The question: at which biaxial strain in the (001) plane does the density of CuSe (Cmcm) reach 6.05 g/cm³, within 0.01 g/cm³? Calculations with PBEsol in VASP 6.6.1 answer it. Only the settings -1.6, -0.8, 0, +0.8 and +1.6 % are open to us.

The starting point is 0 %. There the value is 6.20 g/cm³. So far the value is too high. We know that stretching a crystal usually lowers its density. The search therefore moves to +1.6 %. The result is 6.05 g/cm³. The target was 6.05 g/cm³. This result lies within the tolerance, so we stop after two runs.